This section looks for the strain along a shortest lattice vector under uniaxial stress that brings the band gap of WS2 (single layer) to 1.884 eV within 0.007 eV. Each run is a PBE calculation in SIESTA 5.4.2. The available settings are -0.5, 0, +0.5 and +1 %. Nothing in between can be computed.

Starting at 0 %, we obtain 1.835 eV. The value is below the target, but from a single run we cannot tell the direction. A second run at +1 % gives 1.736 eV.

A linear estimate from the last two runs points to about -0.49 %. We take -0.5 %, the closest available setting, and get 1.882 eV. That is close enough to 1.884 eV, and the search ends after three runs.